Target: mean nearest-neighbour distance of Pb2TeS (R-3m) equal to 3.0317 Å ± 0.0003 Å, varying the biaxial strain in the (11-20) plane. Method: PBEsol, run in Quantum ESPRESSO. The set of permitted settings is restricted to -0.5, 0, +0.5 and +1 %.

The first run, at +1 %, gives 3.0327 Å. The current result is too high, and stretching a crystal usually moves its atoms apart. The search therefore moves to 0 %. Result: 3.0309 Å. A straight line through the last two runs reaches the target at about +0.44 %. The nearest available setting is +0.5 %, which gives 3.0317 Å. The result lies within the tolerance, so the search ends here.